Among 13 crystals that contain gallium, a crystal with a band gap of 1.4 eV, within 0.2 eV, was sought by calculating the band gap of one candidate after another with PBE in VASP 6.6.1. All calculations start from geometries that had been relaxed with r2SCAN. The mean atomic mass of each candidate is already known and is listed in the following table.

| candidate | structure | mean atomic mass (u) |
|---|---|---|
| YTaGa3Ag3 | P-4m2 | 100.33 |
| YGa6InN8 | C2/m | 45.88 |
| GaCuS2 | I-42d | 49.35 |
| Sc4AlGaN6 | C2/m | 30.05 |
| AlGa4BN6 | P3m1 | 33.39 |
| Sr2TaGaO6 | I4/m | 52.19 |
| Sc3Ga2InN6 | Cm | 39.43 |
| Ga2In2Te3Se | Pmm2 | 103.86 |
| AlGaAsP | Cm | 50.65 |
| LaGa3Pd2 | P6/mmm | 93.49 |
| Li3Al2GaO6 | C2/m | 20.04 |
| Ga5As2P2N | R3m | 57.44 |
| Sc3GaN4 | P4/mmm | 32.58 |

For crystals that contain gallium, earlier calculations indicate that the band gap is mostly smaller where the mean atomic mass is higher. The search made use of this.

The first candidate is Ga5As2P2N, whose band gap comes out as 0.0 eV. The result lies below the target, and the search moves to a lower mean atomic mass. For AlGa4BN6 (33.39 u) the calculation yields 2.5 eV. A straight line through the last two results puts the target at a mean atomic mass of about 43.97 u. Of the remaining candidates, YGa6InN8 comes closest with 45.88 u, and it gives 0.0 eV. The straight line connecting the two most recent results reaches the target at a mean atomic mass of about 38.89 u, so Sc3Ga2InN6, with 39.43 u, is calculated next. It gives 1.3 eV. Its result meets the target of 1.4 eV within the tolerance, which identifies it as the crystal sought.